For Al7Pt4Ir (P2/m), the pressure is varied until the calculated density equals 10.2 g/cm³ within 0.1 g/cm³. All runs use PBE in VASP. Only the following settings can be evaluated: 0, 4, 8 and 16 GPa.

At 4 GPa, the initial run gives 9.5 g/cm³. At this stage the result is too low. It is known that pressure raises the density. The search therefore moves to 8 GPa, where the value is 9.8 g/cm³. The linear estimate based on the last two runs is approximately 13.3 GPa. The closest setting that can be used is 16 GPa, and it yields 10.2 g/cm³. The result is close enough to the target, and the search stops after three runs.

The runs described above are listed below in the order in which they were made.

```
pressure (GPa)  density (g/cm³)
4                           9.5
8                           9.8
16                         10.2
```